We calculate the minimum direct gap of 10 crystals of four elements one after the other with LDA in the unnamed code, until a value lies within 0.1 eV of 2.8 eV.

The candidates and their volumes per atom, as obtained in earlier calculations, are as follows.

| candidate | structure | volume per atom (Å³) |
|---|---|---|
| SrSc2ZrO6 | R32 | 12.06 |
| Ba2HfTiO6 | P4/mmm | 13.12 |
| Ti2Pt2SiGe | P-4m2 | 16.57 |
| YSc2In2N5 | Imm2 | 12.06 |
| Li2TaVO6 | C2/m | 10.61 |
| Mo2TeSe2S | P3m1 | 19.83 |
| Y2ScInN4 | R-3m | 12.74 |
| SrCaPb2O6 | I-42m | 13.86 |
| ScAl2BiO6 | P4/mmm | 9.71 |
| ZnIn2SiO6 | I4/m | 10.01 |

For crystals of four elements, earlier results indicate that the minimum direct gap is mostly smaller where the volume per atom is larger. The choice of candidates follows this trend. We start with ZnIn2SiO6: 1.1 eV. That is too low, so a crystal with a smaller volume per atom comes next: ScAl2BiO6, with a volume per atom of 9.71 Å³. It gives 2.8 eV. The search ends with ScAl2BiO6, whose value of 2.8 eV is within tolerance.